**Searching among crystals of space group R3m that contain phosphorus for a set value of elastic constant C44**

The goal is to find, among 16 crystals of space group R3m that contain phosphorus, a crystal with an elastic constant C44 of 39.24 GPa. A deviation of 2.00 GPa is accepted. The elastic constant C44 of each candidate is computed separately with PET-OMAD-S in UPET 0.3.1. Earlier calculations provide one mean nearest-neighbour distance per candidate. The table lists these values.

```
candidate,mean nearest-neighbour distance (Å)
Al2GaInP4,2.3803
AlIn3As2P2,2.4994
BaSrPI,3.1660
ScCdPS,2.4813
CdSnSbP,2.6203
GaBSbP,2.1308
CdSiSbP,2.4624
AlGa4P5,2.3562
AlInP2,2.4085
ScGaAsP,2.4348
GaBP2,2.0653
B5As2P2N,1.8680
Al5B2P7,2.1918
MgGeAsP,2.4176
Al3In2As2P3,2.4117
ZnSnAsP,2.4485
```

For crystals of space group R3m that contain phosphorus, earlier results link the mean nearest-neighbour distance and the elastic constant C44. Where the mean nearest-neighbour distance is larger, the elastic constant C44 is mostly lower. This guides the selection.

The first candidate is Al2GaInP4. Its elastic constant C44 comes out as 32.72 GPa. The result falls short of the target. So we choose AlGa4P5, whose mean nearest-neighbour distance is smaller at 2.3562 Å. Its result is 38.90 GPa. This crystal meets the requirement. The search ends after two runs.